### Finding the thickness of a film with (11-20) faces that gives Cs2PtI3Cl3 (R3m) the wanted electron affinity

This part looks for the thickness of a film with (11-20) faces that gives Cs2PtI3Cl3 (R3m) an electron affinity of 4.74 eV, within 0.02 eV. All runs use PBE in Quantum ESPRESSO 7.5. Calculations are only available at the following settings: 4, 8, 12.1 and 16.1 Å.

We start at 8 Å, which gives 4.57 eV. The result is too low, and with just one run the direction is unclear. We therefore try 12.1 Å, which gives 4.75 eV. With that, the result is within the tolerance and the search is done.